# A target elastic constant C12 sought within crystals of space group P-3m1 that contain nitrogen

The question addressed here is which of 10 crystals of space group P-3m1 that contain nitrogen reaches an elastic constant C12 of 209.6 GPa, with a tolerance of 10.0 GPa. It is answered by calculating the elastic constant C12 with SevenNet-0 in SevenNet, candidate by candidate.

For each candidate, the formation energy is available from earlier work and appears in the table below.

| candidate | formation energy (eV/atom) |
|---|---|
| VWN2 | -0.72 |
| Ti4Ga2CN | -1.05 |
| Sc2InN3 | -1.22 |
| WMoN2 | -0.37 |
| Hf2TeN2 | -1.47 |
| Sc2GaN3 | -1.32 |
| ZrAlMo4N6 | -0.65 |
| Ti2MoN3 | -1.26 |
| Sc2BN3 | -0.82 |
| Sc2AlN3 | -1.67 |

The search is guided by earlier results for crystals of space group P-3m1 that contain nitrogen: in these, a higher formation energy is mostly accompanied by a higher elastic constant C12.

The initial calculation, for WMoN2, returns 363.9 GPa. Too high, so Sc2BN3 is tried next, with a lower formation energy of -0.82 eV/atom. Its result is 568.6 GPa. The calculation for Sc2BN3 does not follow the rule of thumb, as the result moves away from the target. Other factors besides the formation energy therefore play a part, and further candidates are examined. With the value too high, Sc2AlN3 is chosen next for its lower formation energy of -1.67 eV/atom. The calculation returns 183.5 GPa. The straight line defined by the last two results meets the target at a formation energy of approximately -1.61 eV/atom. The next calculation is therefore for Hf2TeN2, whose formation energy of -1.47 eV/atom is the closest available, and it gives 132.4 GPa. With Hf2TeN2, the value departs from the target rather than approaching it, so the formation energy cannot be the sole guide. The search is continued. With the value too low, Ti2MoN3 is chosen next for its higher formation energy of -1.26 eV/atom. The calculation returns 210.9 GPa. This is close enough to the target of 209.6 GPa, and the search concludes with this crystal after five runs.